Sr2NiMoO6 (Fm-3m): finding the biaxial strain in the (001) plane that gives the wanted in-plane stress

Here we look for a biaxial strain in the (001) plane that brings the in-plane stress of Sr2NiMoO6 (Fm-3m) to −2.71 GPa. The tolerance is 0.60 GPa. The runs use PBEsol in VASP 6.6.1. The calculations can be done at -2, -1, +1 and +2 %. No other settings are available.

First run: at +2 %, we get 4.99 GPa. The last value was too high. Since more stretching needs more tensile stress, the right move is toward +1 %. The result there is 2.64 GPa. The linear estimate from the last two runs is about −1.3 %. The nearest setting is −1 %. There we get −2.98 GPa. That falls within the tolerance. We are done after three runs.